For Li4SiGeO6 (Cm), the uniaxial stress depends on the strain along [001] under uniaxial stress. The aim is to find the setting that gives -1.432 GPa within a tolerance of 0.300 GPa, and PET-OMat-S calculations in UPET are used for this. Calculations can be carried out at the following settings only: -2.4, -1.2, +1.2 and +2.4 %.

A first run is made at -2.4 %, and a value of -2.590 GPa is obtained. It is known that more stretching needs more tensile stress. With the current value too low, the setting is therefore moved to -1.2 %, and -1.324 GPa is obtained. This value is accepted, as it lies within the tolerance of the target.